Which of 10 crystals that contain germanium had a minimum direct gap of 0.94 eV, within 0.07 eV? To find out, we calculated the minimum direct gap of one candidate at a time, using rev-vdW-DF2 in VASP.

For each candidate, the formation energy was available from earlier calculations, and we gathered these values into the table below.

```
candidate    structure  formation energy (eV/atom)
ScGeBi3Te7        P3m1                      -0.401
Ti2GePbO6         P4mm                      -2.448
Ge4SnTe2S3         R3m                      -0.267
Ge2Bi2Te4S         R3m                      -0.159
GeSnBi2Te5         R3m                      -0.193
GeSnSeS         Pmn2_1                      -0.425
GeS                R3m                      -0.364
MgGe3O4           I4mm                      -1.527
Ge3SnAsS2Cl         Pm                      -0.302
GeSnTe2         P2_1/m                      -0.184
```

Among crystals that contain germanium, a higher formation energy had mostly gone together with a smaller minimum direct gap in earlier results. This pattern helped us decide which candidate to try.

1. The search started with Ge4SnTe2S3. The calculation gave 0.45 eV.
2. We were below the target. Following the rule of thumb, we tried GeSnSeS, whose formation energy of -0.425 eV/atom is lower. The result was 1.08 eV.
3. We drew a straight line through the last two results. It reached the target at a formation energy of about -0.390 eV/atom, so we took ScGeBi3Te7, the closest remaining candidate at -0.401 eV/atom. It gave 0.68 eV.

This search did not find a crystal, and it is worth seeing why it stopped. The results so far, read through the search rule, placed the wanted formation energy between -0.425 eV/atom and -0.401 eV/atom, and no untried candidate lay in that range. The closest one was GeSnSeS, with 1.08 eV. In total the search took three runs.